We search for the number of layers that sets the electron affinity of ZrS2 (CdI2 type) to 5.413 eV within 0.007 eV. Each run uses SCAN in VASP. We used structures relaxed previously with PBE+D3(BJ). Calculations are available only at 1, 2, 3 and 5 layers.

The first run, at 2 layers, gives 5.384 eV. This value is too low. One run does not show the direction, so we try 5 layers. It gives 5.443 eV.

The results at 2 layers and 5 layers bracket the target. The next run uses 3 layers, between the two. This yields 5.416 eV. This agrees with the target within the tolerance, and the search ends.